Screening crystals of space group F-43m that contain gallium by minimum optical phonon frequency

The search looks among 16 crystals of space group F-43m that contain gallium for one with a minimum optical phonon frequency of 79 cm⁻¹ ± 5 cm⁻¹. Candidates are calculated one by one with PET-OMat-S in UPET.

Earlier calculations already provide the volume per atom for each candidate. These values are:

```
candidate  volume per atom (Å³)
YScGaAu                   21.65
AlGaRu4O8                 11.02
ScZrGaAu                  19.73
MnGaNiPt                  13.72
MnGaNiSn                  16.17
CrGaFeCo                  12.39
LuScGaAu                  20.84
BaGaCuH6                  11.90
GaMo4Te8                  25.45
MnGaPtRu                  14.19
LaSmCrGa6                 19.75
LaScCrGa6                 19.01
Mg2GaTl                   23.00
GaFe2Co                   11.58
LaNdCrGa6                 19.95
MnGa4FeO8                 11.20
```

Among crystals of space group F-43m that contain gallium, a larger volume per atom has mostly gone with a lower minimum optical phonon frequency in earlier results, and the search uses this as a guide.

We start with GaMo4Te8: 65 cm⁻¹.

Since the value is below the target, the next candidate has a smaller volume per atom: Mg2GaTl at 23.00 Å³, giving 81 cm⁻¹.

This crystal fits the requirement within the tolerance, which completes the search after two runs.